The task is to find, among 11 crystals of space group P-4m2, one with a band gap of 2.19 eV, within 0.10 eV. Candidates are calculated one after another with AM05 in Quantum ESPRESSO 7.5.

The volume per atom of each candidate is known from earlier calculations and is listed in the table below.

| candidate | volume per atom (Å³) |
|---|---|
| Cd2SeS | 26.593 |
| HfTiO4 | 10.329 |
| Li2MnCoP2 | 13.026 |
| GaAlSb2 | 28.958 |
| HfSiC2 | 13.023 |
| MgCdTe2 | 34.332 |
| HfSnO4 | 11.260 |
| ScNbO4 | 10.484 |
| ZrHfO4 | 11.062 |
| YNbO4 | 11.352 |
| Zn2TeSe | 25.238 |

For crystals of space group P-4m2, earlier results suggest that the band gap is mostly smaller where the volume per atom is larger. We use this as a guide. First, HfTiO4 is calculated, with a result of 2.51 eV. The value is too high. HfSiC2, whose volume per atom is larger at 13.023 Å³, comes next and gives 0.00 eV. From a straight line through the two most recent results, the target corresponds to a volume per atom of about 10.672 Å³. The closest remaining crystal is ScNbO4 (10.484 Å³), with a result of 1.86 eV. After three runs, we stop the search without having found the crystal we were looking for. The rule we followed, together with the values obtained so far, places the wanted volume per atom between 10.329 Å³ and 10.484 Å³. No candidate left on the list lies in that interval. The nearest value we obtained was 2.51 eV, for HfTiO4.